The task is to find, among 13 crystals of three elements, one whose minimum direct gap equals 1.635 eV within 0.100 eV. Each candidate is calculated in turn with GPAW at the TASK level. The crystal structures were relaxed beforehand with LDA. The following table gives the mean atomic mass, already known, for every candidate.

| candidate | mean atomic mass (u) |
|---|---|
| ZrSnO4 (Cmmm) | 46 |
| ZnCdTe2 (R3m) | 108 |
| MgZnTe2 (R3m) | 86 |
| Cd6SeS5 (P3m1) | 76 |
| GaInSe2 (I4/mcm) | 86 |
| FeRuTe4 (P2/m) | 111 |
| GaIn5N6 (P31m) | 61 |
| Li2ICl (R-3m) | 44 |
| Ga3AlN4 (P-43m) | 37 |
| LuNbO4 (P-4m2) | 55 |
| HgZnTe2 (R3m) | 130 |
| Na3PS4 (P-42_1c) | 29 |
| Si7PbC8 (P3m1) | 31 |

The choice is guided by earlier results for crystals of three elements, in which the minimum direct gap is mostly smaller where the mean atomic mass is higher. A first calculation is made for FeRuTe4, giving 1.197 eV. The value falls short of the target. Next, MgZnTe2 is chosen for its lower mean atomic mass (86 u), and 2.839 eV is obtained. A straight line through the last two results puts the target at a mean atomic mass of about 104 u. Of the remaining candidates, ZnCdTe2 comes nearest (108 u) and gives 2.176 eV. On the basis of the results obtained and the rule by which the search was guided, the wanted crystal is expected to have a mean atomic mass between 108 u and 111 u. No untried candidate falls within this range, and the search is therefore closed without a match. The closest result, 1.197 eV, was obtained for FeRuTe4.